The aim is to find the strain along [001] under uniaxial stress for which SrTiO3 (cubic perovskite) has a volume per atom of 12.581 Å³, to within 0.010 Å³. Calculations with vdW-DF, carried out in SIESTA, serve this purpose. For this purpose, computations are limited to the values -1, 0, +1 and +2 %.

At -1 %, the first run produces a value of 12.519 Å³. It is known that stretching a crystal usually gives it more volume. As the value at this stage is too low, the search proceeds to +1 %, which gives 12.646 Å³.

The last two runs, joined by a straight line, indicate the target at roughly 0.0 %. The closest setting that can be used is 0 %, where the result is 12.577 Å³. The value falls within the accepted tolerance, which brings the search to an end after three runs.